Calculations with PBE in GPAW 26.7.0 are used to search 11 crystals that contain tantalum for one with a density of states near the Fermi level of 0.380 states/eV per atom, within 0.010 states/eV per atom. Only one candidate is calculated at a time.

For each candidate, the volume per atom has been calculated previously. These values are collected in the table.

| candidate | structure | volume per atom (Å³) |
|---|---|---|
| TaWMoAs3 | P3m1 | 16.815 |
| TaSiC2 | R3m | 12.447 |
| TaWB2 | R-3m | 11.621 |
| ZrTaGe2 | Pmmm | 18.088 |
| Ta2C | CdI2 type | 13.987 |
| TaNbCN | Cm | 11.212 |
| HfTaSiGe | Pmmm | 17.380 |
| ScTaV4 | F-43m | 15.873 |
| TaWCN | Pmm2 | 10.782 |
| Ta3As5 | Pmmm | 17.266 |
| TaNb2VC2 | Cm | 13.373 |

Earlier results for crystals that contain tantalum show a tendency for a larger volume per atom to go with a higher density of states near the Fermi level, and this tendency guides the search. The search is begun with Ta3As5, for which 0.558 states/eV per atom is obtained. Since the result exceeds the target, the next candidate should have a smaller volume per atom. TaWMoAs3 is chosen (16.815 Å³), and 0.537 states/eV per atom is obtained. The linear estimate from the last two results is a volume per atom of about 13.443 Å³. Since TaNb2VC2, at 13.373 Å³, is the closest candidate remaining, it is calculated next, giving 0.381 states/eV per atom. This crystal meets the target within the tolerance, and no further candidates are examined after three runs.